# Screening films with (110) faces for a target electron affinity

We search 14 films with (110) faces for an electron affinity of 3.11 eV, allowing 0.10 eV. The candidates are calculated one after another with PBEsol, using Quantum ESPRESSO 7.5.

We begin from earlier calculations, which give the following band gap for the candidates.

| candidate | crystal structure | film | band gap (eV) |
|---|---|---|---|
| ZrSnS4(110) | – | 8 Å, S at the surface | 0.885 |
| In5As2P3(110) | – | 10 Å, As at the surface | 0.859 |
| CaSe(110) | rock salt | 6.3 Å | 1.171 |
| Rb2ICl(110) | P4/mmm | 11.7 Å | 3.586 |
| ScAl2InN4(110) | Imma | 4.3 Å | 1.186 |
| KH(110) | rock salt | 11.9 Å | 2.596 |
| Mg4ZnO5(110) | C2/m | 11.3 Å | 1.882 |
| BeO(110) | P4_2/mnm | 8.2 Å | 5.354 |
| RbBr(110) | CsCl type | 14.4 Å | 3.704 |
| SrCaPBr(110) | P4/mmm | 9.2 Å | 0.531 |
| Cs5Cl3F2(110) | – | 14 Å, F at the surface | 3.679 |
| Sc3Al2N5(110) | C2/m | 11.6 Å | 0.661 |
| BN(110) | zinc blende | 19.1 Å | 2.465 |
| GaAlP2(110) | Pmc2_1 | 10.0 Å | 1.492 |

For films with (110) faces, earlier results show that band gap and electron affinity mostly move in opposite directions: a larger band gap usually means a smaller electron affinity. The choice follows from this.

The first candidate is KH(110), with an electron affinity of 0.81 eV. This is too low, so the next candidate should have a smaller band gap: Sc3Al2N5(110), with 0.661 eV. It gives 3.98 eV. The linear estimate from the last two results is a band gap of about 1.192 eV. Of the crystals left, ScAl2InN4(110), at 1.186 eV, is nearest, and it gives 3.14 eV. This crystal meets the target of 3.11 eV within the tolerance, so it is the one we wanted.